The task is to find the biaxial strain in the (001) plane at which In6SbAs4P (Pm) has an in-plane stress of 2.27 GPa, to within 0.20 GPa. The calculations use r2SCAN in VASP. The choice of settings is limited to -2, -1, +1 and +2 %.

Starting at -2 % gives -2.52 GPa. It is known that more stretching needs more tensile stress. The value so far is too low, so the next run uses -1 %, with a result of -1.22 GPa. A straight line through the last two points hits the target at about +1.7 %. At +2 %, the closest available, we obtain 2.19 GPa. The value is close enough to the target, so the search ends after three runs.